Which of 12 crystals of space group R3m that contain lead has an elastic constant C12 of 35 GPa, within 1 GPa? The elastic constant C12 is calculated with MACE-MPA-0 in MACE, one candidate at a time.

The table below lists the formation energy of every candidate, taken from earlier calculations.

```
candidate	formation energy (eV/atom)
CdSnPb2Se4	-0.5138
Pt3SnPbTeS	-0.2764
Ge2Sn5Pb3	0.1716
Li4HgRh2Pb	-0.2694
Zr3Hf2Pb5O15	-2.6494
Ga4SiPb	0.1332
Li4ZnRh2Pb	-0.3020
Mg3PbS4	-1.1270
Si4Ge5Pb	0.1103
Li4CdRh2Pb	-0.2723
MgPbSeC	0.4957
GeSn2Pb2	0.1681
```

Within crystals of space group R3m that contain lead, earlier results link a higher formation energy to a lower elastic constant C12 in most cases. Candidates are chosen with this in mind.

1. First, Mg3PbS4 is calculated. Its elastic constant C12 is 46 GPa.
2. Above target, so the search moves to Li4ZnRh2Pb, with a higher formation energy (-0.3020 eV/atom), and obtains 46 GPa.
3. The result exceeds the target. Moving to a higher formation energy, we take Ge2Sn5Pb3 (0.1716 eV/atom), which gives 28 GPa.
4. Joining the last two results by a straight line gives a formation energy of roughly -0.0126 eV/atom. Among those left, Si4Ge5Pb is nearest at 0.1103 eV/atom. It yields 45 GPa.
5. Since the value is above the target, the next candidate has a higher formation energy: GeSn2Pb2 at 0.1681 eV/atom, giving 26 GPa.
6. To bring the value up, Ga4SiPb is chosen for its lower formation energy of 0.1332 eV/atom. It yields 34 GPa.

The search therefore ends: this is the crystal sought.